The question is which of 10 aluminium vacancies in crystals that contain phosphorus has a defect formation energy of 4.85 eV, within 0.09 eV. The defect formation energy is calculated for one candidate at a time with PBEsol in GPAW 26.7.0.

Earlier calculations provide outward shift of the neighbours for all candidates, as summarised below.

```
candidate  crystal structure                                                                                defect  mean outward shift of neighbours (Å)
Al4As3P                 Pmm2  Al vacancy (next to 4 As), −2.4% biaxial strain in the (001) plane, cell of 31 atoms                                -0.312
AlP                    I-4m2                   Al vacancy, −2% biaxial strain in the (001) plane, cell of 31 atoms                                -0.258
Al2AsP                   R3m                                   Al vacancy (next to 3 As and 1 P), cell of 27 atoms                                -0.238
Al4AsP3                   Pm                                            Al vacancy (site 8 of 8), cell of 31 atoms                                -0.141
AlBP2                    R3m                                                          Al vacancy, cell of 27 atoms                                -0.324
Al5As4P                  I-4                                           Al vacancy (next to 4 As), cell of 29 atoms                                -0.244
Na3AlP2                 Ibam                                                          Al vacancy, cell of 23 atoms                                 0.119
Al5As3P2                  Cm                                            Al vacancy (site 2 of 5), cell of 29 atoms                                -0.203
Al2SbP                 P-4m2                                                          Al vacancy, cell of 31 atoms                                -0.265
AlInP2                 P-4m2                                                          Al vacancy, cell of 31 atoms                                -0.181
```

Among aluminium vacancies in crystals that contain phosphorus, outward shift of the neighbours and defect formation energy mostly rise together according to earlier results. This trend was used to pick the next candidate.

For the Al vacancy in Al2AsP, taken as the first candidate, 4.20 eV is obtained. As the result is below the target, the Al vacancy in Al4AsP3 was chosen next for its larger outward shift of the neighbours (-0.141 Å). This gives 4.84 eV. This crystal is thus the one that was sought, found after two runs.